The aim is to find the share of Si replaced by C at which Si2Ge3 (Cm) attains a volume per atom of 18.026 Å³, to within 0.400 Å³. Calculations with PET-OMat-S in UPET provide the answer. Runs are available at 0, 25, 50, 75 and 100 % and at no other settings.

A first run at 0 % returns 22.299 Å³. With the first run at the edge of the range and its value too high, every remaining candidate lies on one side. The search turns to 50 % and obtains 17.767 Å³. The value now falls within the tolerance, which ends the search after two runs.